Target: a minimum direct gap of 1.445 eV, with a tolerance of 0.030 eV, from a pool of 8 sheets that contain selenium. We calculate candidates one by one with rVV10 in VASP 6.6.1.

We already have the mean nearest-neighbour distance for all candidates from earlier calculations. Here they are.

```
candidate            form  mean nearest-neighbour distance (Å)
HfSe2            2 layers                                2.707
MoSe2        single layer                                2.573
InSbSe3      single layer                                2.821
PtSe2        single layer                                2.563
GeBi2Te2Se2  single layer                                2.930
SnAs2Te2Se2  single layer                                2.850
SbSe2            4 layers                                2.583
WMoSe4       single layer                                2.574
```

The choice follows a trend seen for sheets that contain selenium. Earlier results show that a larger mean nearest-neighbour distance mostly comes with a smaller minimum direct gap.

1. The first calculation, for WMoSe4, gives a minimum direct gap of 1.407 eV.
2. Below the target, so a smaller mean nearest-neighbour distance is next: PtSe2 with 2.563 Å. Result: 1.423 eV.

That matches the target 1.445 eV within the tolerance, so this is the crystal we wanted.